Selection from crystals that contain lead by formation energy

Calculations with SevenNet-l3i5 in SevenNet 0.13.0 were performed for one candidate at a time, to identify which of 9 crystals that contain lead has a formation energy of −2.6705 eV/atom within 0.1000 eV/atom. The volume per atom of each candidate, taken from earlier calculations, is listed below.

| candidate | structure | volume per atom (Å³) |
|---|---|---|
| Zr2GePbO6 | P4/mmm | 14.6 |
| Sr3Cu2PbO6 | P-1 | 15.0 |
| SrTi2PbO6 | P4mm | 12.8 |
| YNbPb2O6 | P4/mmm | 15.3 |
| TiPbSeO2 | P4mm | 18.3 |
| Au12Pb3Sb | Fmm2 | 21.9 |
| Sr2HfPbO6 | Fm-3m | 14.9 |
| Sc2Zn4CoPb4 | Pmm2 | 21.1 |
| Pb2SeS | P4/nmm | 28.6 |

Within crystals that contain lead, earlier results link a larger volume per atom to a higher formation energy in most cases. The candidates were chosen on this basis.

1. First, Sr3Cu2PbO6 was calculated. The result is −1.7823 eV/atom.
2. To lower the result, a candidate with a smaller volume per atom was selected: SrTi2PbO6, with 12.8 Å³. It gives −2.7212 eV/atom.

This crystal meets the criterion, and the search stops here.